Looking through crystals of four elements to match a required mean nearest-neighbour distance

This search looked for a crystal among 15 crystals of four elements with a mean nearest-neighbour distance of 2.83 Å, within 0.03 Å. The mean nearest-neighbour distance was computed one candidate at a time, with LDA in SIESTA. The known mean atomic mass of the candidates is listed in the next table.

| candidate | structure | mean atomic mass (u) |
|---|---|---|
| Al2GaInS6 | P-3m1 | 43.09 |
| TiTaVSi6 | P2 | 49.81 |
| Al2Ga2InAs5 | Cm | 68.28 |
| Ba2BiAsO6 | Fm-3m | 65.46 |
| Cs2AgBiBr6 | Fm-3m | 106.21 |
| AlGaInP3 | Imm2 | 50.74 |
| W2Mo2Se7S | P3m1 | 95.37 |
| LiMgAuSn | F-43m | 86.73 |
| Ti2W2Se7S | Pm | 87.36 |
| BaZr2SnO6 | Pmm2 | 53.45 |
| Sb2PIO | P4/nmm | 83.48 |
| NaScZn4N4 | P2/m | 38.55 |
| LiScAuSn | F-43m | 91.89 |
| Cu2ZnSnS4 | Pmn2_1 | 54.93 |
| NaBiPI | R3m | 97.46 |

Since earlier results for crystals of four elements mostly paired a higher mean atomic mass with a larger mean nearest-neighbour distance, this was used to decide which candidate to try.

First, TiTaVSi6 was calculated, giving a mean nearest-neighbour distance of 2.50 Å.

The value was too low. The next candidate therefore had a higher mean atomic mass: Al2Ga2InAs5, with 68.28 u, which gave 2.46 Å.

For Al2Ga2InAs5, the result went the wrong way, against the rule of thumb. The mean atomic mass was therefore not the whole story, and the search continued. Because the result was too low, the search turned to a higher mean atomic mass. NaBiPI, with a mean atomic mass of 97.46 u, gave 2.89 Å.

A linear estimate from the last two results placed the target at a mean atomic mass of about 93.39 u. The nearest candidate left was LiScAuSn (91.89 u), which gave 2.83 Å.

This crystal was therefore the one sought, found after four runs.